**Finding the pressure that gives YAlN2 (P3m1) the wanted volume per atom**

This part concerns YAlN2 (P3m1). Using PBEsol calculations in VASP 6.6.1, I search for the pressure at which its volume per atom is 13.52 Å³, give or take 0.03 Å³. I have set up calculations at 0, 1.5, 3 and 6 GPa only. Settings between these values are not possible.

I started at 1.5 GPa, which gives 13.94 Å³. The value so far was too high. Since pressure lowers the volume per atom, I moved to 6 GPa, on the side this points to, and obtained 13.53 Å³. With that, the target of 13.52 Å³ is met within the tolerance, after two runs in total.